Calculations with PET-MAD-S 1.6 in UPET were used to determine the shear strain between [100] and [001] at which AlInAsP (Pmm2) attains a mean nearest-neighbour distance of 2.450 Å, within 0.001 Å. Within this study, runs can be made at 0, +1.5, +3 and +4.5 % and at no other setting.

Our initial setting of 0 % gives 2.457 Å. +3 % was tried next, because the first run, made at the end of the range of settings, gave a value that was too high and left candidates on one side only. It gave 2.450 Å. Since this result is within the tolerance, no further runs were needed. In total, the search took two runs.